Screening films that contain manganese for a target maximum atomic spin moment

This search aims to find which of 9 films that contain manganese reaches a maximum atomic spin moment of 2.725 μB, to within 0.070 μB. The calculations use r2SCAN in the unnamed code, one crystal after another. The structures themselves were not optimized in this step but had already been relaxed with LDA.

Each candidate's density of states near the Fermi level has been calculated before, and those values are collected below.

```
candidate	crystal structure	film	DOS within 0.2 eV of the Fermi level (states/eV per atom)
Mn2SeO3(100)	–	9 Å, Se at the surface	0.296
Mn2SO3(100)	–	9 Å, S at the surface	0.132
MnZnS2(110)	–	7 Å, Mn at the surface	0.117
Mg2MnZn3S6(110)	–	7 Å, Mg at the surface	0.051
NbMnGe(10-10)	P-62m	11.0 Å	0.619
MnZn3Sn2S6(110)	–	7 Å, Sn at the surface	0.104
MnMoN2(11-20)	P6_3/mmc	4.2 Å	0.611
MnRhP4(110)	P2/m	9.7 Å	0.341
CaMn2AsP(11-20)	P3m1	3.7 Å	0.563
```

Past results for films that contain manganese suggest that a higher density of states near the Fermi level mostly comes with a smaller maximum atomic spin moment. The search leans on that tendency when picking candidates. To start with, MnZn3Sn2S6(110) is calculated and gives 4.083 μB. Since the value is above the target, the search moves to a crystal with a higher density of states near the Fermi level, namely MnRhP4(110) (0.341 states/eV per atom), which gives 1.396 μB. Being too low, the result points towards a lower density of states near the Fermi level, so MnZnS2(110) is tried next. Its density of states near the Fermi level is 0.117 states/eV per atom, and it yields 4.225 μB. Following a straight line through the last two points leads to a density of states near the Fermi level of about 0.236 states/eV per atom. The best match left is Mn2SeO3(100), with 0.296 states/eV per atom, and the calculation returns 2.693 μB. That is within the tolerance, so this crystal is the one the search was looking for, found after four runs.